# Finding the share of P replaced by Bi at which Al2GaInP4 (P-4m2) reaches a target gap between filled and empty levels

The gap between filled and empty levels of Al2GaInP4 (P-4m2) depends on the share of P replaced by Bi. Using PBE in GPAW, we search for the setting that brings it to 1.00 eV, within 0.04 eV. Only the settings 0, 6.25, 12.5 and 25 % can be used in the calculations.

The first run, at 6.25 %, gives 1.07 eV. This lies above the target. A second run at 12.5 % is needed to establish the direction, and it gives 0.98 eV.

Since this is within the tolerance, the search is complete. If one interpolates between the runs, the value 1.00 eV itself corresponds to a setting of about 11.11 %.